Question: which of 8 films that contain nitrogen has an electron affinity of 4.45 eV, within 0.10 eV? The electron affinity is calculated with PBE in GPAW, one candidate at a time. All crystal structures had been relaxed with another method, PBEsol, before these runs. Earlier calculations give the band gap of each candidate:

```
candidate,crystal structure,film,band gap (eV)
BC2N(110),P222_1,12.8 Å,0.346
HgSnN2(11-20),R3m,7.1 Å,0.349
BN(10-10),wurtzite,13.2 Å,3.844
ZrNF(110),half-Heusler,3.6 Å,3.525
Sc2Al4Ga3N9(010),–,"14 Å, Sc at the surface",1.420
In2PN(100),Pmn2_1,7.6 Å,0.872
YScIn2N4(010),–,"9 Å, Y at the surface",1.387
CsCNO(010),Pnma,9.6 Å,4.358
```

The choice is guided by earlier results for films that contain nitrogen: a larger band gap has mostly come with a smaller electron affinity.

1. First candidate: HgSnN2(11-20), with an electron affinity of 4.83 eV.
2. This is too high. The next candidate should have a larger band gap. In2PN(100), at 0.872 eV, gives 4.38 eV.

That matches the target of 4.45 eV, so this is the crystal sought, found after two runs.